Out of 8 crystals of space group Amm2 we seek one whose band gap is 0.47 eV to within 0.04 eV, computing the band gap for one candidate at a time with optB88-vdW in SIESTA.

The table gives the known mean atomic mass of all candidates.

```
candidate,mean atomic mass (u)
Sr5CaGeSnO2,70
CrMoO6,30
SnPbO3,75
CrWO6,41
Zr3TiS8,48
Y2Mg3Cd5,81
Ni2Pd4Ge3,85
La2Cd3Pt3,150
```

In earlier results for crystals of space group Amm2, those with a higher mean atomic mass mostly had a smaller band gap. This trend is used to decide which candidate to try next.

Candidate 1 is Y2Mg3Cd5, giving 0.00 eV. The value is too low. We move to a lower mean atomic mass and take CrWO6 (41 u), which gives 1.09 eV. Assuming a linear relation through the last two results, the target corresponds to a mean atomic mass of about 64 u. The remaining candidate closest to this is Sr5CaGeSnO2, with a mean atomic mass of 70 u, and it yields 0.00 eV. Joining the last two results by a straight line gives a mean atomic mass of roughly 57 u for the target. The nearest candidate left is Zr3TiS8 (48 u), and it gives 0.46 eV. This meets the target: Zr3TiS8 gives 0.46 eV. In all, four runs were needed.